For GeSb4Te7 (P-3m1), we search for the biaxial strain in the (0001) plane that gives a maximum zone-centre phonon frequency without LO shift of 161.22 cm⁻¹, with a tolerance of 0.40 cm⁻¹. The calculations use rVV10 in the unnamed plane-wave code. Runs can only be done at the following settings: -2.4, -1.6, -0.8 and 0 %.

The first setting is −2.4 %, which gives 166.67 cm⁻¹. The first run used the setting at one end of the range, and its result was already too high. That leaves only the settings on one side, so the next run uses −0.8 %, which gives 161.30 cm⁻¹. The result lies within the tolerance, which completes the search.